Question: for which biaxial strain in the (110) plane is the Fermi velocity of LaMg (CsCl type) equal to 3.512 ×10⁵ m/s, within 0.009 ×10⁵ m/s? I settle it with calculations at the PBE level in Quantum ESPRESSO. I can only carry out calculations at -1, -0.5, 0, +0.5 and +1 % and at no other setting.

The first run, at 0 %, gives 3.470 ×10⁵ m/s. Since the result is too low and a single run shows no direction, I add a run at +1 %. It yields 3.372 ×10⁵ m/s. I draw a straight line through the last two results. It meets the target near −0.43 %, so I run at −0.5 %, the closest setting, and get 3.512 ×10⁵ m/s. This satisfies the tolerance, so no further run is needed.

All runs from the steps above are listed below in the order I made them.

| strain (%) | mean Fermi velocity (×10⁵ m/s) |
|---|---|
| 0 | 3.470 |
| 1 | 3.372 |
| −0.5 | 3.512 |